### Finding the pressure that gives TaMoS4 (P-6m2) a chosen volume per atom

Our question: at what pressure does the volume per atom of TaMoS4 (P-6m2) reach 16.59 Å³, within 0.07 Å³? We answer it with PBE+D3(BJ) calculations in VASP 6.6.1. Keep in mind that we cannot pick any setting we like. Runs exist for 0, 1.5, 3 and 6 GPa and nothing else.

Our starting point is 0 GPa. There the value is 18.03 Å³. So far the value is too high. Since pressure lowers the volume per atom, the search moves to 3 GPa. That run gives 17.19 Å³.

Draw a straight line through the last two runs. It reaches the target at about 5.1 GPa. The nearest available setting is 6 GPa. It gives 16.59 Å³. The result lies within the tolerance. The search is over after three runs.